Search over biaxial strain in the (001) plane for the target volume per atom of SiGeN2O (Cm)

Runs with PBEsol in Quantum ESPRESSO 7.5 determine at which biaxial strain in the (001) plane the volume per atom of SiGeN2O (Cm) equals 12.785 Å³, within 0.040 Å³. The available runs cover -3.6, -2.4, -1.2 and 0 % and no other settings.

At 0 %, the first calculation yields 12.911 Å³.

The current result is too high, and stretching a crystal usually gives it more volume. The next run therefore uses -1.2 % and yields 12.687 Å³.

The search ends without a match. -1.2 % and 0 % are adjacent settings whose results enclose the target of 12.785 Å³, but neither lies within the tolerance. The best result comes from -1.2 %, which gives 12.687 Å³. Interpolating linearly, the target corresponds to about -0.7 %.